Selecting a candidate by change in volume per atom from point defects in crystals that contain oxygen

This memo reports a search among 11 point defects in crystals that contain oxygen for one with a change in volume per atom of 1.66 %, to within 0.07 %. Candidates are calculated one after another with SevenNet-l3i5 using SevenNet 0.13.0. From earlier calculations, the distance to the site's neighbours of each candidate is:

```
candidate  crystal structure                                                            defect  mean distance to neighbours (Å)
ThO2                  I4/mmm  F-doped, −2% biaxial strain in the (001) plane, cell of 24 atoms                           2.4643
PbTiO3                  Cmm2                 16.7% In, −0.5% biaxial strain in the (110) plane                           2.1267
HfO2                  P2_1/c                                         P-doped, cell of 24 atoms                           2.4556
Al3InO6                   R3                                                           8.33% N                           2.0037
ZnCuO2                  P3m1                                                            25% Bi                           2.2468
BaTiFe2O6                 R3                                        Nb-doped, cell of 40 atoms                           2.0351
Si2SnO6                   C2                                         V-doped, cell of 36 atoms                           1.8186
Al2O3                   R-3c                                        Zn-doped, cell of 40 atoms                           2.0837
SrHfO3                  Imma                                                           8.33% F                           2.2543
Ba2NbGaO6             P4/mmm                                         N-doped, cell of 40 atoms                           1.9832
Hf3SnO8                 Immm                                        Al-doped, cell of 24 atoms                           1.9938
```

Earlier results for point defects in crystals that contain oxygen show that those with a larger distance to the site's neighbours mostly have a larger change in volume per atom. This guides the choice of candidates.

Run 1: Al3InO6 with 8.33% N, with 1.04 %. With the result too low, the search moves to Nb-doped BaTiFe2O6, whose distance to the site's neighbours is 2.0351 Å, a larger value. It yields 1.43 %. That is too low, so a crystal with a larger distance to the site's neighbours is next: Zn-doped Al2O3, with a distance to the site's neighbours of 2.0837 Å. It gives 1.47 %. On a linear estimate, the target corresponds to a distance to the site's neighbours of about 2.3145 Å. Running SrHfO3 with 8.33% F, the closest remaining candidate at 2.2543 Å, gives 1.64 %. Since this crystal fits, the search stops after four runs.